## Finding a crystal with a given refractive index among crystals that contain caesium

Which of 12 crystals that contain caesium has a refractive index of 1.99, within 0.04? We calculate the refractive index one candidate at a time with PBEsol in the unnamed plane-wave code.

Earlier calculations give the band gap of each candidate, listed below.

```
candidate             band gap (eV)
CsSb4F13 (I-4)                4.569
CsF (rock salt)               5.388
CsPbBr3 (Pnma)                2.753
CsAs4F13 (I-4)                5.321
Cs2Ca2SbAs (P4mm)             1.642
CsRbPb2I6 (Pmn2_1)            2.348
Cs2TeI6 (Fm-3m)               1.145
Cs2TeCl6 (Fm-3m)              2.577
Cs4TiGeCl12 (R-3m)            2.269
CsRbPb2Cl6 (Pmn2_1)           3.143
Cs2Sn2Br5Cl (Pmc2_1)          2.297
Cs2LiGaH6 (P-3m1)             1.496
```

Among crystals that contain caesium, a larger band gap has mostly gone with a lower refractive index in earlier results, and the search uses this as a guide. For CsRbPb2I6, the first candidate, the result is 2.25. The value lies above the target. Next is CsRbPb2Cl6, whose band gap of 3.143 eV is larger, and it gives 1.88. A linear estimate based on the last two results gives a band gap of about 2.907 eV. Of the remaining crystals, CsPbBr3 is closest at 2.753 eV, and its result is 2.02. This crystal is the one sought, so the search ends after three runs.